The question addressed here is which biaxial strain in the (110) plane gives BaSrTi2O6 (P4/mmm) a minimum direct gap of 1.73 eV, to within 0.01 eV. Runs are carried out with PBEsol in VASP. Only the settings 0, +1.2, +2.4 and +3.6 % are available for these runs.

Run one is made at +2.4 % and gives 1.75 eV.
This is above the target, and a single run does not show which way to move, so a second run is made at 0 %. It gives 1.86 eV.
The change was in the wrong direction. A run on the opposite side, at +3.6 %, gives 1.72 eV.
With this the target of 1.73 eV is met to within tolerance, and no further runs are needed.
Interpolation between the results puts the setting for exactly 1.73 eV at approximately +3.20 %.